The question considered is which of 9 crystals that contain magnesium reaches a maximum zone-centre phonon frequency without LO shift of 690.77 cm⁻¹, with a tolerance of 20.00 cm⁻¹. The maximum zone-centre phonon frequency without LO shift is computed candidate by candidate, with r2SCAN in the unnamed plane-wave code.

For reference, the bulk moduli of the candidates, taken from earlier calculations, are as follows.

| candidate | structure | bulk modulus (GPa) |
|---|---|---|
| MgZnCdTe3 | P3m1 | 41.49 |
| Mg3Bi2 | P-3m1 | 40.91 |
| Mg3TeSeS | P3m1 | 46.75 |
| MgFeF4 | Cmmm | 109.94 |
| Mg2SnS3 | Immm | 69.21 |
| MgAl3B8 | Pmmm | 190.21 |
| MgGeO3 | R-3 | 188.30 |
| NaMgAs | P4/nmm | 36.55 |
| Mg2SnO4 | Pbam | 149.07 |

Among crystals that contain magnesium, a higher bulk modulus has mostly gone with a higher maximum zone-centre phonon frequency without LO shift in earlier results, and the search uses this as a guide. The first candidate is MgGeO3, with a maximum zone-centre phonon frequency without LO shift of 713.75 cm⁻¹. As the result exceeds the target, the next candidate should have a lower bulk modulus. Mg2SnO4, with 149.07 GPa, yields 703.93 cm⁻¹. As the result falls within the tolerance, this crystal is the one the search was for.